Here we look for the biaxial strain in the (001) plane at which the mean nearest-neighbour distance of FeF3 (ReO3 type) equals 1.9181 Å, within 0.0010 Å, based on r2SCAN calculations in VASP. Runs are available only at the following settings: -0.8, 0, +0.8 and +1.6 %.

A first run at +0.8 % yields 1.9348 Å. Going to -0.8 % is the natural next step, because the value is too high and stretching a crystal usually moves its atoms apart. The run at -0.8 % gives 1.9184 Å. This result is close enough to the target of 1.9181 Å, and the search stops after two runs.